# Searching films that contain magnesium for one with the wanted surface energy

My goal was to find, among 14 films that contain magnesium, one whose surface energy comes to 1.13 J/m² within 0.05 J/m². I ran PET-OMAD-S calculations in UPET for one candidate at a time. From earlier calculations, the mean nearest-neighbour distance of each candidate is already known:

| candidate | crystal structure | film | mean nearest-neighbour distance (Å) |
|---|---|---|---|
| MgCuSn(110) | half-Heusler | 4.4 Å | 2.582 |
| MgCN2(11-20) | P6_3/mmc | 4.9 Å | 1.436 |
| MgCdSe2(11-20) | P3m1 | 10.7 Å | 2.556 |
| MgTaN2(110) | P4/mmm | 4.4 Å | 2.098 |
| MgTiO3(0001) | R-3 | 18.5 Å | 1.892 |
| MgSc2GeO6(010) | P2_1/c | 8.0 Å | 1.913 |
| MgZn3O4(11-20) | P3m1 | 4.9 Å | 1.898 |
| MgCdHgTe3(010) | Imm2 | 6.9 Å | 2.763 |
| MgZnO2(11-20) | R3m | 8.2 Å | 1.918 |
| CaMgTe2(11-20) | P3m1 | 11.8 Å | 2.819 |
| MgC2(001) | I4/mmm | 11.2 Å | 1.566 |
| MgHg2Te2S(11-20) | P3m1 | 6.7 Å | 2.596 |
| MgBC(11-20) | P-6m2 | 5.7 Å | 1.839 |
| MgZn2SeS2(11-20) | P3m1 | 4.0 Å | 2.303 |

I chose with one rule in mind: for films that contain magnesium, earlier results show the mean nearest-neighbour distance and the surface energy mostly move in opposite directions, so a larger mean nearest-neighbour distance points to a lower surface energy.

For MgZn3O4(11-20), my first calculation, I got 1.19 J/m². The result exceeded the target, and a candidate with a larger mean nearest-neighbour distance was chosen, MgZnO2(11-20) at 1.918 Å. This gave 1.24 J/m². MgZnO2(11-20) went the wrong way, contrary to what I expected from its mean nearest-neighbour distance. So mean nearest-neighbour distance is only part of the picture, and I continued. Since the result is above the target, I chose a crystal with a larger mean nearest-neighbour distance, namely MgTaN2(110) (2.098 Å), which gave 1.14 J/m². So this is the crystal I was looking for, and I stopped after three runs.